**TiC (rock salt): finding the biaxial strain in the (111) plane that gives the wanted mean nearest-neighbour distance**

This page records a search for the biaxial strain in the (111) plane that brings the mean nearest-neighbour distance of TiC (rock salt) to 2.2006 Å (tolerance 0.0020 Å), using PBE in CP2K. Runs are possible at 0, +1, +2 and +3 % and at no other settings.

I began with 0 % and got 2.1681 Å.

The result so far is too low. Since stretching a crystal usually moves its atoms apart, I moved to +2 %, which gives 2.1887 Å.

The linear estimate from the last two points is about +3.2 %. I ran the closest available setting, +3 %, and got 2.1993 Å.

That is close enough to 2.2006 Å, so I ended the search here.